Finding the biaxial strain in the (001) plane that gives Cs4CdPb3Br12 (Im-3m) a chosen mean nearest-neighbour distance

Calculations with PET-OMat-S+D3(BJ) in UPET seek the biaxial strain in the (001) plane at which the mean nearest-neighbour distance of Cs4CdPb3Br12 (Im-3m) equals 3.130 Å, within 0.003 Å. The possible settings are -1.2, 0, +1.2 and +2.4 %. Values between them were not calculated.

At +2.4 %, the first result is 3.146 Å.

So far the value was too high. The search moved to +1.2 % because stretching a crystal usually moves its atoms apart. This run gave 3.132 Å.

This is close enough to the target. The search took two runs in all.